One at a time, 17 crystals that contain molybdenum are examined with SevenNet-l3i5 in SevenNet to find a crystal whose mean nearest-neighbour distance comes to 2.95 Å, within 0.02 Å.

For each candidate, the mean atomic mass is available in advance, as shown here.

| candidate | structure | mean atomic mass (u) |
|---|---|---|
| TiMoN2 | P-3m1 | 43.0 |
| CoNiMo2 | Pmmm | 77.4 |
| HfMoCN | R3m | 75.1 |
| NbMoCN | P4/mmm | 53.7 |
| Co3Pt3Mo2 | P-4m2 | 119.2 |
| HfCo2MoSi2 | Pmn2_1 | 74.7 |
| TiMo4N5 | R-3m | 50.2 |
| TiMoN2 | R-3m | 43.0 |
| HfW3Mo2N6 | C2/m | 83.8 |
| Co3Ru3WMo | Pm | 95.0 |
| Co2MoSi | Heusler | 60.5 |
| TiMoSi4 | Amm2 | 42.7 |
| Zr2VMo2N5 | R3m | 49.5 |
| NbAlMoC | P-6m2 | 57.0 |
| MoSiGe | I4mm | 65.6 |
| TaIn6Mo | P4/mmm | 120.7 |
| Ta3Mo3Si2C4 | P-3m1 | 77.9 |

Among crystals that contain molybdenum, previous calculations indicate that a higher mean atomic mass usually goes with a larger mean nearest-neighbour distance. This trend informs which candidate to examine next.

The first calculation, for Co3Ru3WMo, yields 2.57 Å. With the value below the target, TaIn6Mo is chosen for its higher mean atomic mass of 120.7 u. Its result is 2.94 Å. The result identifies this crystal as the one sought, which concludes the search.